Choosing the biaxial strain in the (100) plane to tune the mean nearest-neighbour distance of Sc3Ga2N5 (I4/mmm)

Using VASP and PBEsol, we sought the biaxial strain in the (100) plane at which the mean nearest-neighbour distance of Sc3Ga2N5 (I4/mmm) comes to 2.1225 Å, with a tolerance of 0.0020 Å. No setting other than 0, +1, +2 and +3 % can be run.

First result: 2.1385 Å, at +3 %. With the value too high and given that stretching a crystal usually moves its atoms apart, the search continues at +1 %: 2.1064 Å. A linear estimate from the last two runs puts the target at about +2.0 %, so we run the closest setting, +2 %, and get 2.1226 Å. The result is within tolerance, which ends the search after three runs.